**The density of CeO2 (fluorite) as a function of pressure: locating a target value**

Our question concerns CeO2 (fluorite): which pressure yields a density of 7.533 g/cm³ within 0.020 g/cm³? We proceed by running PBEsol calculations in CP2K. Calculations are available only at 0, 2.5, 5 and 10 GPa, so the answer has to be one of these settings.

At 0 GPa, the starting point, the result is 7.190 g/cm³. With the value too low, the relevant fact is that pressure raises the density. Accordingly the next run uses 2.5 GPa, giving 7.281 g/cm³. Drawing a straight line through the last two results, we expect the target near 9.4 GPa. We therefore run at 10 GPa, the closest available setting, and obtain 7.533 g/cm³. The result is therefore acceptable and no further runs are needed.